# Screening of crystals of space group P-6m2 that contain tin for a target maximum zone-centre phonon frequency without LO shift

The aim was to identify, among 14 crystals of space group P-6m2 that contain tin, a crystal whose maximum zone-centre phonon frequency without LO shift equals 192.3 cm⁻¹ to within 4.0 cm⁻¹. Calculations at the MACE-MPA-0 level were run with MACE 0.3.16 for one candidate at a time.

The mean atomic mass, already known for each candidate, is listed in the following table.

\begin{tabular}{lr}
\hline
candidate & mean atomic mass (u) \\
\hline
Ni3SnBi & 100.8 \\
Cu3Pd3Sn2 & 93.4 \\
Ba2Sn2Te3Se3 & 113.2 \\
Cu3Au3Sn2 & 127.4 \\
In3Pd8Sn & 109.5 \\
Ti12TlCd2Sn & 70.1 \\
InAg6Sn & 110.1 \\
Cu2SnBi & 113.7 \\
Ag3Au3Sn2 & 144.0 \\
InCuSn2 & 103.9 \\
Ni3Ag3Sn2 & 92.1 \\
Ni3CuSn2 & 79.5 \\
Na2CdSnO4 & 42.6 \\
InCoSn2 & 102.8 \\
\hline
\end{tabular}

Among crystals of space group P-6m2 that contain tin, a higher mean atomic mass has mostly been found together with a lower maximum zone-centre phonon frequency without LO shift in earlier results. The choice of the next candidate is guided by this.

The search was started with Cu2SnBi. Its maximum zone-centre phonon frequency without LO shift was found to be 185.3 cm⁻¹.

Since the last result was too low, a candidate with a lower mean atomic mass was taken. For Ba2Sn2Te3Se3 (113.2 u), 172.5 cm⁻¹ was obtained.

Contrary to the rule of thumb, the result for Ba2Sn2Te3Se3 departed from the target. The mean atomic mass alone is thus insufficient as a guide, and the search was continued. A result below the target was obtained, so InAg6Sn was selected, having a lower mean atomic mass of 110.1 u. The calculation gave 134.3 cm⁻¹.

Against expectation, the value for InAg6Sn lies further from the target. Evidently the mean atomic mass does not determine the outcome alone. The search was continued. A result below the target was obtained, so Ni3SnBi was selected, having a lower mean atomic mass of 100.8 u. The calculation gave 227.5 cm⁻¹.

A linear estimate from the last two results indicated a mean atomic mass of about 104.3 u. The nearest remaining candidate, InCuSn2 (103.9 u), yielded 151.0 cm⁻¹.

The value falls short of the target. Accordingly, InCoSn2, whose mean atomic mass is lower at 102.8 u, was calculated next and yielded 189.9 cm⁻¹.

This crystal is therefore the one that was sought, and the search is ended.